Goal: find a crystal among 11 sodium vacancies with a defect formation energy of 1.68 eV ± 0.20 eV. Each candidate gets its own r2SCAN run in VASP 6.6.1. Earlier calculations give the outward shift of the neighbours of every candidate, listed below.

| candidate | crystal structure | defect | mean outward shift of neighbours (Å) |
|---|---|---|---|
| Na2Ti3Cl8 | R3m | Na vacancy (site 1 of 2), cell of 25 atoms | 0.0 |
| NaLiTa2O6 | R3 | Na vacancy, cell of 39 atoms | 0.0 |
| NaPt3B | P6/mmm | Na vacancy (14-fold site), cell of 29 atoms | -0.1 |
| KNaNbSbO6 | F-43m | Na vacancy, cell of 39 atoms | 0.1 |
| Na3P | P6_3/mmc | Na vacancy (9-fold site), cell of 23 atoms | -0.3 |
| NaPt2 | cubic Laves | Na vacancy, cell of 23 atoms | 0.0 |
| Na3ClO | Pm-3m | Na vacancy, cell of 34 atoms | 0.0 |
| Na2TaNbO6 | C2 | Na vacancy (site 2 of 2), cell of 29 atoms | 0.0 |
| Na2MgPb | P6_3/mmc | Na vacancy, cell of 31 atoms | -0.2 |
| NaCdP | P6_3mc | Na vacancy, cell of 23 atoms | 0.0 |
| NaHS | P2_1/m | Na vacancy, cell of 35 atoms | -0.1 |

The choice leans on earlier results for sodium vacancies, where a larger outward shift of the neighbours has mostly meant a higher defect formation energy.

Candidate 1 is the Na vacancy in NaLiTa2O6, with a defect formation energy of 5.70 eV.

The result is above the target, so the next candidate should have a smaller outward shift of the neighbours. The Na vacancy in Na3P has -0.3 Å and comes out at 0.96 eV.

That's too low, so next is a crystal with a larger outward shift of the neighbours: the Na vacancy in Na2MgPb, at -0.2 Å. It gives 0.78 eV.

Against the rule of thumb, the Na vacancy in Na2MgPb moved away from the target. Outward shift of the neighbours is a guide, not the whole story. We need to bring the value up, so the next crystal should have a larger outward shift of the neighbours. We pick the Na vacancy in NaPt3B (-0.1 Å) and get 1.69 eV.

So this crystal is the one, and no further candidates need checking.